# BaCl2 (P-62m): which strain along [11-20] under uniaxial stress gave the volume per atom we were after

We wanted to find the strain along [11-20] under uniaxial stress at which BaCl2 (P-62m) had a volume per atom of 28.02 Å³, give or take 0.01 Å³. For that we ran PBEsol in the unnamed code. Only the settings -1.5, -1, -0.5 and 0 % are admissible for the calculations.

At 0 %, the starting point, the calculation gave 28.06 Å³.

Since stretching a crystal usually gives it more volume, and our value was too high, we went to -0.5 % next. It came out at 28.02 Å³.

So we had hit the target within the tolerance and stopped.